This search concerns Bi2Sb2Te3Se3 (Cm). We want its formation energy to come to -0.237 eV/atom, within 0.006 eV/atom, by choosing the share of Te replaced by S. Each setting is calculated with PBE+D3(BJ) in VASP 6.6.1. Only a fixed set of settings is available. These are 0, 33.3, 66.7 and 100 %.

The first run is at 100 %. It gives -0.363 eV/atom.
The first run used the setting at one end of the range, and its result was too low. Only settings on one side of it are left. The next run uses 33.3 %. It gives -0.268 eV/atom.
By a straight line through the last two points, the target lies at about 12 %. We run at 0 %, the nearest setting. This gives -0.235 eV/atom.
This result matches -0.237 eV/atom within the tolerance. So the search is complete.